Calculations with PBE in GPAW 26.7.0 with local orbitals, done one candidate at a time, are used to find which of 9 crystals that contain iron has a net spin moment per atom of 1.69 μB within 0.03 μB. The geometries used here come from an earlier relaxation with PBEsol. Known values of the density of states near the Fermi level from earlier calculations are collected for all candidates here.

\begin{tabular}{lr}
\hline
candidate & DOS within 0.2 eV of the Fermi level (states/eV per atom) \\
\hline
FePd (CsCl type) & 1.389 \\
Fe2AsI (P-6m2) & 1.144 \\
Fe2AsCl (P-6m2) & 0.979 \\
AlFeCu3Pd3 (P-4m2) & 0.585 \\
Fe2Sb2P3Cl3 (Pmm2) & 0.618 \\
AlFe3C (Pm-3m) & 0.977 \\
Fe2AsBr (P-6m2) & 0.974 \\
BiFeO3 (R3m) & 0.601 \\
Fe4SbAs (P4mm) & 0.918 \\
\hline
\end{tabular}

Earlier results for crystals that contain iron show that those with a higher density of states near the Fermi level mostly have a larger net spin moment per atom. This guides the choice among the candidates.

Starting with Fe2AsBr gives 0.94 μB. The value is below the target. A candidate with a higher density of states near the Fermi level, Fe2AsI at 1.144 states/eV per atom, gives 1.00 μB. With the result too low, FePd is chosen for its higher density of states near the Fermi level of 1.389 states/eV per atom. It returns 1.68 μB. The answer is FePd, whose result of 1.68 μB meets the target after three runs.